### Target mean nearest-neighbour distance for Si4Ge3Sn4C5 (P3m1) and the pressure that yields it

Target: a mean nearest-neighbour distance of 2.0598 Å for Si4Ge3Sn4C5 (P3m1), within 0.0010 Å. The pressure is varied. Runs use LDA in CP2K. Runs are available only at 0, 1.5, 3 and 6 GPa.

First run: 0 GPa, giving 2.0695 Å. The value so far is too high. Since pressure usually brings the atoms closer together, the next setting is 3 GPa. It gives 2.0566 Å. Since the target falls between the runs at 0 GPa and 3 GPa, 1.5 GPa is tried next. It gives 2.0629 Å. Settings 1.5 GPa and 3 GPa bracket the target of 2.0598 Å. Both miss the tolerance. 1.5 GPa comes closest, with 2.0629 Å. The target would be reached at about 2.2 GPa on a straight line between them.